Which of these 10 crystals that contain selenium has a density of 3.174 g/cm³, within 0.090 g/cm³? We find out by calculating one candidate after another with PBE in VASP.

Each candidate with its mean atomic mass, which we already have:

```
candidate	mean atomic mass (u)
Zn3SeS2 (I-4m2)	56.54
Mg5Se2 (R-3m)	39.92
Si3Se2 (I-4m2)	48.44
Al3Se2 (R-3m)	47.78
GaSe4 (P4/mmm)	77.12
Cd4SeS3 (P-43m)	78.10
ZnBe3Se (P6/mmm)	34.28
GeSn2Se3 (R-3m)	91.16
BiSe3 (Fm-3m)	111.47
ZrHfSe4 (I-42m)	97.60
```

The choice is guided by earlier results for crystals that contain selenium, in which a higher mean atomic mass mostly meant a higher density. Al3Se2 first. Its density is 3.930 g/cm³. Too high. So next a crystal with a lower mean atomic mass: ZnBe3Se, whose mean atomic mass is 34.28 u. It gives 3.182 g/cm³. This crystal meets the condition, and the search ends here.